The question here is the biaxial strain in the (100) plane at which Ga3As2P (Pmm2) attains a mean nearest-neighbour distance of 2.4180 Å, within 0.0020 Å, and it is answered by calculations with PBEsol in VASP. Runs could be performed at 0, +1, +2 and +3 % and at no other settings.

Starting at 0 %, the value obtained is 2.3981 Å. Here the value was too low, and stretching a crystal usually moves its atoms apart. The next setting chosen on that basis was +1 %, giving 2.4089 Å. By a linear estimate from the last two runs, the target lies at about +1.8 %. At +2 %, the nearest setting available, the value is 2.4190 Å. The result falls within the tolerance, which concluded the search.